The question is at which biaxial strain in the (001) plane the density of Ge5SnSe6 (Pm) reaches 5.70 g/cm³, within 0.01 g/cm³. I answered it with calculations using PBEsol in the unnamed code. Keep in mind that calculations could only be done for -0.5, 0, +0.5 and +1 %.

A first run at −0.5 % yields 5.86 g/cm³. Given that stretching a crystal usually lowers its density and that the result is too high, +0.5 % is next. That run returned 5.75 g/cm³. Linearly, the last two runs point to about +0.95 %. I used +1 %, the nearest setting, and got 5.70 g/cm³. That is within tolerance of the target, so the search stops here.